Sought: a crystal, out of 13 crystals of two elements, whose transverse speed of sound is within 0.1 km/s of 1.8 km/s. Method: SevenNet-0. Program: SevenNet 0.13.0. One candidate per run. The following table gives the mean atomic mass, known beforehand, for every candidate.

| candidate | structure | mean atomic mass (u) |
|---|---|---|
| InPt3 | Cu3Au type | 175.0 |
| CdS | wurtzite | 72.2 |
| FeNi3 | Cu3Au type | 58.0 |
| KCl | rock salt | 37.3 |
| CoCu8 | I4/mmm | 63.0 |
| SiO2 | rutile | 20.0 |
| Fe3Pt | Cu3Au type | 90.7 |
| ZrV3 | Fm-3m | 61.0 |
| TiTa7 | P2/m | 164.3 |
| WMo | CsCl type | 139.9 |
| Ga2O3 | R-3 | 37.5 |
| MgSn3 | Cmmm | 95.1 |
| SiO2 | P6_222 | 20.0 |

For crystals of two elements, earlier results indicate that the transverse speed of sound is mostly lower when the mean atomic mass is higher. This is used to select candidates. Run 1: SiO2 (rutile), transverse speed of sound 7.1 km/s. The result is too high. InPt3, with a higher mean atomic mass of 175.0 u, follows and gives 1.5 km/s. The straight line through the two latest results reaches the target near a mean atomic mass of 166.7 u. The nearest candidate left is TiTa7, at 164.3 u, which gives 0.8 km/s. The result for TiTa7 moved away from the target, against the rule of thumb. The mean atomic mass is therefore not all that counts. The search continues. Since the result falls short of the target, the search turns to WMo, whose mean atomic mass is lower, at 139.9 u. Its result is 1.1 km/s. A straight line through the last two results puts the target at a mean atomic mass of about 83.0 u. Of the remaining candidates, Fe3Pt comes nearest (90.7 u). It gives 1.6 km/s. By a linear estimate, the target corresponds to a mean atomic mass of roughly 71.0 u. Of those left, CdS, at 72.2 u, is the closest and yields 1.7 km/s. This is within the tolerance of the target, so this crystal is the one sought.